## Setting the density of states near the Fermi level of MoC (WC type) by means of the thickness of a film with (11-20) faces

Calculations with Quantum ESPRESSO at the PBEsol level were used to find the thickness of a film with (11-20) faces for which the density of states near the Fermi level of MoC (WC type) lies within 0.010 states/eV per atom of 0.669 states/eV per atom. Only a fixed set of settings could be run, namely 4.3, 5.8, 7.2 and 8.7 Å.

The starting point was 7.2 Å, where the value came out as 0.454 states/eV per atom.

Too low a value and no indication of direction led to a second run, at 4.3 Å, which yielded 0.663 states/eV per atom.

This falls within the tolerance, and the search was complete.